We look for the biaxial strain in the (001) plane that brings the volume per atom of Ba2Sr2Si5Sn3 (Cm) to 28.735 Å³, within 0.040 Å³, using PBE calculations in CP2K. Each candidate setting must come from this list: -3, -2, -1 and 0 %.

The search opens at 0 % with a result of 29.205 Å³. The current value is too high. It is known that stretching a crystal usually gives it more volume, so the search shifts to −1 % and finds 28.954 Å³. A linear estimate from the last two results points to about −1.9 %. We run the closest setting, −2 %, and get 28.727 Å³. That meets the target of 28.735 Å³ within the tolerance, so no further runs are needed.

The table that follows brings the runs together in the order in which we performed them.

| strain (%) | volume per atom (Å³) |
|---|---|
| 0 | 29.205 |
| −1 | 28.954 |
| −2 | 28.727 |